**Setting the minimum direct gap of CdSn3O4 (single layer) by varying the strain along the line at right angles to a shortest lattice vector under uniaxial stress**

We search for the strain along the line at right angles to a shortest lattice vector under uniaxial stress at which the minimum direct gap of CdSn3O4 (single layer) equals 1.670 eV within 0.007 eV, using PBEsol in GPAW. Runs can only be done at -2, -1, 0, +1 and +2 %. Nothing in between is available.

The search begins at +2 %, with a result of 1.806 eV. With the first run at an extreme setting giving too high a value, there was only one way to go, and 0 % was run next, giving 1.751 eV. From a linear estimate through the last two points, the target lies near -2.9 %. The closest available setting, -2 %, yields 1.670 eV. This lies within the tolerance, and the search ends.